# Finding the right biaxial strain in the (001) plane for a chosen mean nearest-neighbour distance in CuSbSe2 (Pnma)

For CuSbSe2 (Pnma), the aim is a mean nearest-neighbour distance of 2.469 Å, within 0.001 Å. The question is what biaxial strain in the (001) plane gets there, and PBE calculations in GPAW 26.7.0 answer it. Runs are possible at -1.5, 0, +1.5 and +3 %, and at no other settings.

To begin with, a calculation at +3 % yields 2.498 Å.

The result so far is too high, and physics points the way: stretching a crystal usually moves its atoms apart. Moving accordingly to +1.5 % gives 2.488 Å.

Going by a straight line through the last two runs, the target should be near -1.3 %. The nearest setting, -1.5 %, produces 2.469 Å.

That meets the target within the tolerance, so no further runs are needed.